Finding a crystal with a given refractive index among crystals that contain magnesium

Here it is shown how one of 9 crystals that contain magnesium can be found with a refractive index within 0.020 of 1.894. Each calculation is made with r2SCAN+D3(BJ)-ATM in the unnamed plane-wave code and covers a single candidate.

For each candidate, the band gap has been calculated before. The values are as follows.

```
candidate	band gap (eV)
MgGeN2 (I-42d)	3.240
Mg4SiSnO8 (F-43m)	4.014
Mg2SiGeP4 (I-4)	1.696
MgTiO3 (P4mm)	3.407
Mg3ZnSiSnO8 (R3m)	3.054
MgCO3 (R-3c)	5.833
MgZn3SiSnO8 (R3m)	2.332
Mg2Zn2SiSnO8 (Imm2)	2.661
MgTe (wurtzite)	3.235
```

Earlier results for crystals that contain magnesium show that those with a larger band gap mostly have a lower refractive index. This is used to guide the choice of the next candidate. The search is started with MgCO3. Its refractive index comes out as 1.633. A smaller band gap should bring the value up, so Mg4SiSnO8 is chosen, with 4.014 eV. Its result is 1.778. If a straight line is drawn through the last two results, the target is expected at a band gap of about 2.559 eV. The closest candidate left is Mg2Zn2SiSnO8 (2.661 eV), for which 1.903 is obtained. With this crystal the target is reached, so no further candidates need to be calculated.